This entry tracks a search over biaxial strain in the (11-20) plane for WMoN2 (P3m1). The target is a mean nearest-neighbour distance of 2.003 Å within 0.002 Å, and each run uses PBE in GPAW. Of all possible settings, only -0.75, 0, +0.75 and +1.5 % can be used in a run.

At -0.75 %, the first calculation returns 1.981 Å. Result too low at this point. It is known that stretching a crystal usually moves its atoms apart. Following that, 0 % was tried and gave 1.991 Å. Drawing a straight line through the two latest results puts the target at about +0.90 %, so +0.75 % is used as the nearest available setting. Result: 2.003 Å. Close enough to 2.003 Å. Done after three runs.